The question considered here is the pressure at which Al2CuAuSe4 (I-4) attains a lattice parameter c of 11.095 Å, with a tolerance of 0.009 Å. Calculations with PBEsol, carried out in Quantum ESPRESSO, are used to answer it. Calculations are available only at 0, 1, 2 and 4 GPa.

Starting at 0 GPa, the calculation gives 11.150 Å.
Pressure usually shortens the lattice parameters, as is known. As the value so far is too high, the search continues with 1 GPa, which produces 11.100 Å.
With this result inside the tolerance, the search is complete after two runs.